Picking a crystal from films that contain magnesium by its work function

Target: a work function of 3.450 eV, with a tolerance of 0.040 eV. Candidates: 10 films that contain magnesium. Each is calculated in turn with PBEsol in VASP 6.6.1.

The candidates and their mean nearest-neighbour distance, as found in earlier calculations, are these:

| candidate | crystal structure | film | mean nearest-neighbour distance (Å) |
|---|---|---|---|
| Mg2Cu(010) | Fddd | 8.9 Å | 2.590 |
| Mg2Pb(111) | antifluorite | 15.9 Å | 2.925 |
| MgZrInRu(110) | P4mm | 11.6 Å | 2.743 |
| MgZr(11-20) | R-3m | 6.1 Å | 2.911 |
| Mg2AgPt(110) | P4/mmm | 6.6 Å | 2.683 |
| MgMn2GaGe2(001) | – | 13 Å, Ga at the surface | 2.571 |
| Mg4Sb2O(001) | I4/mmm | 14.4 Å | 2.401 |
| MgAl2(10-11) | P-3m1 | 5.1 Å | 2.742 |
| MgAlAg(001) | – | 10 Å, Al at the surface | 2.805 |
| Ca2MgZnPd(100) | Imm2 | 6.5 Å | 2.735 |

Earlier results for films that contain magnesium show that those with a larger mean nearest-neighbour distance mostly have a smaller work function. We use this to guide the choice. The calculation for Mg2AgPt(110), our first candidate, gives a work function of 4.098 eV. That result is too high, so a crystal with a larger mean nearest-neighbour distance comes next: Mg2Pb(111), whose mean nearest-neighbour distance is 2.925 Å. It gives 3.319 eV. Drawing a straight line through the two latest results gives a mean nearest-neighbour distance of about 2.884 Å. We take MgZr(11-20), at 2.911 Å the closest of those left, and get 3.449 eV. The value is within the tolerance, so the search ends with this crystal after three runs.